Which of 8 films with (001) faces has an ionisation energy of 6.6 eV, within 0.1 eV? I calculated the ionisation energy with PBE in GPAW, one candidate at a time.

The table below lists the band gap for every candidate, taken from earlier calculations.

```
candidate     crystal structure                    film  band gap (eV)
Na3AsS4(001)            P-42_1c                   7.2 Å            2.2
Al4SiO8(001)               C2/m                  22.3 Å            2.6
Si3Ge2(001)                C2/m        16.1 Å, H-capped            0.9
SrTe2(001)                 Pa-3                   4.0 Å            1.4
MgC2(001)                I4/mmm                  14.1 Å            2.2
HfNF(001)                   P-1                  15.9 Å            2.0
KF(001)                       –  14 Å, K at the surface            5.2
TiO2(001)                  Pnma                  18.1 Å            2.5
```

In earlier results for films with (001) faces, a larger band gap is mostly paired with a higher ionisation energy. I used that pattern to decide which candidate to try.

First up is Si3Ge2(001), with an ionisation energy of 4.7 eV.

That is too low, so next comes a crystal with a larger band gap: Al4SiO8(001), with 2.6 eV. It gives 6.5 eV.

This crystal fits the target of 6.6 eV, and I stopped there after two runs.